The question is at which biaxial strain in the (111) plane the density of ZnO (zinc blende) reaches 5.82 g/cm³, within 0.01 g/cm³. We answer it with PBEsol+D3(BJ) calculations in SIESTA. For this question, the choice is limited to -2, -1, 0, +1 and +2 %, since those are the only settings at which runs are possible.

Starting at 0 %, we obtain 5.76 g/cm³. The current value is too low, and stretching a crystal usually lowers its density. This points to -2 % as the next setting. The run gives 5.89 g/cm³. Drawing a straight line through the last two results, the target falls at about -0.9 %. The nearest setting we can use is -1 %. It gives 5.82 g/cm³. That meets the target within the tolerance, which ends the search after three runs.